Finding the biaxial strain in the (001) plane at which In2SiGeO7 (Cm) reaches a set density

The question is at which biaxial strain in the (001) plane the density of In2SiGeO7 (Cm) comes to 5.140 g/cm³, within 0.010 g/cm³. The runs use SevenNet-0 in SevenNet 0.13.0. The choice of setting is limited to 0, +1.2, +2.4 and +3.6 %.

Run 1 is at 0 %. It gives 5.164 g/cm³. The value is too high. We know that stretching a crystal usually lowers its density. So we move to +1.2 %. The result is 5.111 g/cm³. Between 0 % and +1.2 % there is no further setting. The target 5.140 g/cm³ lies between their results. Neither is within the tolerance. We report 0 % as the closest, with 5.164 g/cm³. A straight line through the two results gives about +0.5 %.